The aim is the pressure that brings the bulk modulus of MgS (rock salt) to 100.83 GPa, within 3.00 GPa. Calculations with PBEsol in VASP answer this. The accessible settings are limited to 0, 5, 10 and 15 GPa.

The calculation at 15 GPa comes first and gives 136.50 GPa.

The first run used an extreme setting and gave a value above the target, so only settings on one side remain. The next is 10 GPa, which gives 117.97 GPa.

A straight line through the last two runs reaches the target at about 5.4 GPa. The nearest available setting, 5 GPa, gives 99.03 GPa.

This lies within tolerance, so the search stops after three runs.